Out of 11 crystals that contain silicon, I looked for one with a transverse speed of sound of 3.444 km/s, within 0.080 km/s. Each candidate was calculated in turn using MACE-MPA-0 in MACE.

The mean atomic mass was already available for all the candidates and is listed below.

```
candidate             mean atomic mass (u)
VSi2 (P6_222)                         35.7
Ni2SiGe (Pmc2_1)                      54.5
LaTaSi2O8 (I-4m2)                     42.0
LaTiSi (I4_1md)                       71.6
CoNi2Si4Ge2 (Imm2)                    48.2
TiNiSiGe (Pmn2_1)                     51.8
Zr2Si3GeN8 (C2/m)                     32.2
Mn3Ga2Co6Si (I4/mmm)                  57.2
TaSi3Ge2C2 (Cm)                       54.3
ZrHfTiSiO8 (I-4m2)                    39.5
SiGe3Sn2N8 (Pm)                       42.5
```

Among crystals that contain silicon, previous results show that the transverse speed of sound is mostly lower where the mean atomic mass is higher, so the choice was guided by the mean atomic mass.

1. For the first candidate, Zr2Si3GeN8, the transverse speed of sound is 4.761 km/s.
2. The value is above the target, so the next candidate has a higher mean atomic mass. This is CoNi2Si4Ge2 (48.2 u), which gives 2.913 km/s.
3. Based on a straight line through the last two results, the mean atomic mass needed is about 43.6 u. The closest remaining candidate is SiGe3Sn2N8 (42.5 u), giving 3.266 km/s.
4. The last two results give a linear estimate of about 39.6 u for the mean atomic mass. Among those left, ZrHfTiSiO8 comes nearest at 39.5 u, and its result is 3.532 km/s.
5. A linear estimate based on the last two results suggests a mean atomic mass of about 40.5 u. Of the remaining crystals, LaTaSi2O8 (42.0 u) lies nearest to this, and its result is 3.458 km/s.

Since this is within the tolerance, the search ended here with the crystal that was being looked for, having needed five runs.